Here the question is which of 13 crystals that contain boron reaches a band gap of 0.68 eV, within 0.04 eV. The candidates are calculated with LDA in CP2K, one at a time.

The table below lists the formation energy of each candidate, taken from earlier calculations.

| candidate | structure | formation energy (eV/atom) |
|---|---|---|
| B6AsN5 | P-62m | -0.90 |
| AlInB2N4 | P3m1 | -0.71 |
| BP | Fmm2 | 0.02 |
| Ga5BP6 | Cm | -0.36 |
| GaB3Sb2P2 | Cmm2 | 0.17 |
| AlInBSb3 | Cm | 0.15 |
| InBN2 | P-4m2 | -0.32 |
| GaBAsN | P3m1 | -0.45 |
| BSbO4 | I-4 | -1.72 |
| ScIn2BN4 | Cm | -0.62 |
| Al2B4P3N3 | Amm2 | -0.41 |
| AlBAsN | R3m | -0.75 |
| InBP2 | P3m1 | 0.14 |

In earlier results for crystals that contain boron, the formation energy and the band gap have mostly moved in opposite directions, so that a higher formation energy usually means a smaller band gap. We follow this pattern when choosing the next candidate.

For the first candidate, AlBAsN, the band gap is 0.24 eV. As the value falls short of the target, a crystal with a lower formation energy is chosen next. This is B6AsN5, at -0.90 eV/atom, and the result is 0.67 eV. This matches the target within the tolerance, so this crystal is the one we were looking for.